### Finding the biaxial strain in the (0001) plane that gives CdTe (wurtzite) the wanted density

For CdTe (wurtzite), we search for the biaxial strain in the (0001) plane that gives a density of 5.74 g/cm³ within 0.01 g/cm³, calculating each setting with WC in SIESTA 5.4.2. Keep in mind that calculations are available only at -0.8, 0, +0.8 and +1.6 %, so the answer has to be one of these settings.

We start at 0 % and obtain 5.79 g/cm³. So far the result is too high. Recall that stretching a crystal usually lowers its density. Following that, we try +0.8 % next and obtain 5.73 g/cm³. This is within the tolerance, so the search stops here. An interpolation between the calculated points puts the exact value of 5.74 g/cm³ at roughly +0.667 %.